Target: a band gap of 1.08 eV, within 0.10 eV. Candidates: 11 crystals that contain oxygen. Method: PBEsol+D3 in GPAW, one calculation at a time. Structures: relaxed first with HSE06, a separate method.

The mean atomic mass is known for all of them. It is listed below.

```
candidate           mean atomic mass (u)
InAgO2 (R-3m)                      63.67
Cu2O (Pn-3m)                       47.70
Li2O (Pnma)                         9.96
Ba2Al3GaO8 (P3)                    39.52
In2O3 (R-3c)                       55.53
Bi2TeO2 (I4/mmm)                  115.51
BaLiCuO2 (Imma)                    47.96
Ba2BiSbO6 (R-3)                    70.14
ZnO (rock salt)                    40.69
BaCu2O2 (I4_1/amd)                 59.28
GeO2 (P3_121)                      34.88
```

Among crystals that contain oxygen, earlier results link the two properties. When the mean atomic mass is higher, the band gap is mostly smaller. The choice follows this.

1. First candidate: BaLiCuO2, giving 2.01 eV.
2. The last result is too high. So a crystal with a higher mean atomic mass is next: InAgO2, with 63.67 u. It gives 0.25 eV.
3. By a linear estimate the target lies at a mean atomic mass near 56.26 u. Among those left, In2O3 is closest (55.53 u). Its result: 1.15 eV.

The result is within the tolerance. The search ends with this crystal.